Target: a volume per atom of 12.31 Å³ for SrRuO3 (I4/mcm), within 0.02 Å³. Setting varied: pressure. Each run is calculated with BEEF-vdW in VASP 6.6.1. Runs are available only at the following settings: 0, 1.5, 3 and 4.5 GPa.

The first run, at 0 GPa, gives 12.65 Å³. The result is too high, and because pressure lowers the volume per atom, the search moves to 3 GPa. This run gives 12.42 Å³. The linear estimate from the last two runs is about 4.4 GPa. The run at 4.5 GPa, the closest available setting, gives 12.32 Å³. This is within the tolerance of the target, and the search ends after three runs.